The question for Si3Ge5 (R3m) is this: at which strain along [0001] under uniaxial stress does its mean nearest-neighbour distance come to 2.417 Å, within 0.001 Å? Calculations with Tersoff in LAMMPS 22 Jul 2025 will tell us. In answering this, we are restricted to the settings at which a run can be made, namely 0, +0.75, +1.5 and +2.25 %.

We begin at 0 %, where the calculation yields 2.401 Å. We know that stretching a crystal usually moves its atoms apart. With the current value too low, this points us toward +1.5 %, and the run there gives 2.413 Å. Fitting a straight line to the last two points, we expect the target at about +2.00 %, so the next run is at +2.25 %, the nearest available setting. It yields 2.417 Å. This meets the target of 2.417 Å within the tolerance, which brings the search to an end.